We look for the share of O replaced by N at which CuO (P4_2/mmc) has a lattice parameter a of 2.9338 Å, within 0.0007 Å, and run PBE calculations in Quantum ESPRESSO 7.5 to find it. Only 0, 6.25, 12.5 and 25 % are available as settings for the runs.

At 12.5 %, the first calculation yields 2.9398 Å. Since the value is too high and one point gives no direction, we add a run at 0 %, which yields 2.9483 Å. Fitting a straight line to the last two runs puts the target near 21.3 %. We take 25 %, the closest setting, which yields 2.9336 Å. The result falls within the tolerance, and we stop after three runs.